Our target is a mean nearest-neighbour distance of 2.3991 Å for Zn2SeS (P-4m2), with a tolerance of 0.0060 Å. The quantity to vary is the share of Zn replaced by Mg. Calculations are done with PBEsol in VASP. Only the settings 0, 25, 50, 75 and 100 % are available for the calculations.

A first calculation at 0 % yields 2.3603 Å. A first result below the target at the outermost setting leaves only one direction open. The search therefore turns to 25 % and finds 2.3765 Å. The linear estimate is 60 %. Of the available settings, 50 % is nearest. It yields 2.3964 Å. That is close enough to 2.3991 Å. No further run is needed.